Among 9 crystals that contain nitrogen, we look for one with an effective hole mass of 2.27 mₑ, within 0.01 mₑ. Each candidate is calculated in turn with LDA in CP2K.

Known from earlier work, the band gap of each candidate is shown below.

```
candidate    structure  band gap (eV)
Al4Ga2As4PN       C222          0.389
Sc3GaN4          P-43m          1.974
Y2ScAlN4          Pmm2          0.588
Sc5InN6           C2/m          0.591
ZrGePb2N4           Cm          1.666
Sc2AlIn2N5         R3m          1.695
Sc3In2N5          R-3m          1.107
ScAlN2           P-6m2          1.615
YAl2GaN4          C2/m          1.723
```

Among crystals that contain nitrogen, a larger band gap has mostly gone with a larger effective hole mass in earlier results, and the search uses this. For YAl2GaN4, calculated first, the result is 0.47 mₑ. The last value is too low. A larger band gap points to Sc3GaN4, at 1.974 eV, which gives 2.26 mₑ. The result for Sc3GaN4, 2.26 mₑ, meets the target of 2.27 mₑ after two runs.